## Screening crystals that contain oxygen for a target maximum zone-centre phonon frequency without LO shift

The task is to find, among 14 crystals that contain oxygen, a crystal with a maximum zone-centre phonon frequency without LO shift of 533 cm⁻¹ to within 20 cm⁻¹. Each candidate is calculated in turn with r2SCAN+rVV10 in the unnamed plane-wave code. The table below gives the volume per atom of each candidate, taken from earlier calculations.

| candidate | structure | volume per atom (Å³) |
|---|---|---|
| AgAu3O2 | R-3m | 17.44 |
| MgHf2ZnO6 | R3 | 11.40 |
| ZnPb3O4 | P4/mmm | 17.02 |
| ZnO | P4/nmm | 13.12 |
| TaNbAl2Pb4O12 | I4/mmm | 12.13 |
| Ba2TaAlO6 | Fm-3m | 12.56 |
| PbAs2Te2O2 | R-3m | 21.10 |
| La2SnPbO6 | R-3 | 15.74 |
| Ca4As2O | I4/mmm | 22.36 |
| Ca4Sb2O | I4/mmm | 25.23 |
| TaInGe2O6 | P4/mmm | 13.10 |
| Mg2TaAlO6 | Fm-3m | 10.77 |
| Ba2ZrTiO6 | P4mm | 13.81 |
| SnO | Pmn2_1 | 19.03 |

The choice of candidates was guided by earlier results for crystals that contain oxygen, in which a larger volume per atom mostly came with a lower maximum zone-centre phonon frequency without LO shift.

The first calculation, for Ca4Sb2O, yields 353 cm⁻¹.

Since the result lies below the target, we turn to a crystal with a smaller volume per atom, namely PbAs2Te2O2 (21.10 Å³), which yields 347 cm⁻¹.

The result for PbAs2Te2O2 runs against the rule of thumb and away from the target, indicating that the volume per atom does not fully determine it. The search proceeds. With the result too low, the search moves to ZnPb3O4, whose volume per atom of 17.02 Å³ is smaller, and obtains 580 cm⁻¹.

Following a linear estimate of about 17.84 Å³ for the volume per atom, we choose AgAu3O2, the closest remaining candidate at 17.44 Å³, and obtain 576 cm⁻¹.

The value exceeds the target, so the next candidate has a larger volume per atom. This is SnO, with 19.03 Å³, and it gives 527 cm⁻¹.

Since this result lies within the tolerance, the crystal is the one sought, and no further candidates were needed.